Search over biaxial strain in the (10-10) plane for a chosen band gap of ZnHgS2 (P3m1)

Runs with PBEsol in GPAW are used to find the biaxial strain in the (10-10) plane at which ZnHgS2 (P3m1) reaches a band gap of 0.438 eV. A deviation of up to 0.002 eV is accepted. Calculations are available only at -1, -0.5, 0, +0.5 and +1 %.

A first calculation at 0 % yields 0.425 eV. The value so far is below the target. The direction of change is not yet known. A second run at −1 % gives 0.439 eV. This value is close enough to the target. The search is complete.